Problem: find one of 11 crystals with the cubic perovskite structure that contain bromine with a band gap of 3.75 eV, allowing 0.20 eV. Calculations use r2SCAN in GPAW, one candidate at a time.

The mean nearest-neighbour distance of each candidate is known from earlier calculations and is listed below.

```
candidate  mean nearest-neighbour distance (Å)
NaCaBr3                                 3.0578
CsCaBr3                                 3.0935
RbPbBr3                                 3.2073
KPbBr3                                  3.2024
TlHgBr3                                 2.9980
CsHgBr3                                 3.0391
CsCdBr3                                 3.0006
CsPbBr3                                 3.2165
RbCdBr3                                 2.9794
NaHgBr3                                 3.0040
CaTlBr3                                 3.0511
```

In earlier results for crystals with the cubic perovskite structure that contain bromine, crystals with a larger mean nearest-neighbour distance mostly have a larger band gap. This rule, which applies to crystals with the cubic perovskite structure that contain bromine, directs the search.

1. Start with CsCdBr3. The result is 1.42 eV.
2. This is too low, so a crystal with a larger mean nearest-neighbour distance is tried next: CsCaBr3, whose mean nearest-neighbour distance is 3.0935 Å. It gives 5.19 eV.
3. A linear estimate based on the last two runs points to a mean nearest-neighbour distance of about 3.0580 Å. NaCaBr3, at 3.0578 Å, is the nearest remaining choice and gives 3.79 eV.

The result meets the target of 3.75 eV, so this is the crystal that was looked for.